Which of 10 crystals of space group R-3m has an effective hole mass of 0.443 mₑ, within 0.070 mₑ? The effective hole mass is calculated for one candidate at a time with PBEsol in VASP 6.6.1. Earlier calculations give the minimum direct gap of each candidate:

```
candidate   minimum direct gap (eV)
LiHF2                          8.33
NaInSe2                        1.22
Mg2GaIn3O8                     1.96
NaLuS2                         3.07
YAl4N5                         1.20
Ga4Br7                         1.89
RbScSe2                        1.96
RbBiTe2                        1.23
SrCa3O4                        3.61
GaP                            1.15
```

In earlier results on crystals of space group R-3m, the effective hole mass was mostly larger for those with a larger minimum direct gap. This trend guides the choice. We begin with LiHF2. Its effective hole mass comes out as 4.013 mₑ. Since the value exceeds the target, we pick RbBiTe2, with a smaller minimum direct gap of 1.23 eV. Its result is 0.803 mₑ. The value is too high. Moving to a smaller minimum direct gap, we take GaP, whose minimum direct gap is 1.15 eV, and obtain 0.218 mₑ. The result lies below the target. A crystal with a larger minimum direct gap comes next, NaInSe2 (1.22 eV), and gives 0.576 mₑ. The last result is above the target, so YAl4N5 follows, whose minimum direct gap of 1.20 eV is smaller. It yields 0.454 mₑ. YAl4N5 meets the target with 0.454 mₑ, after five runs.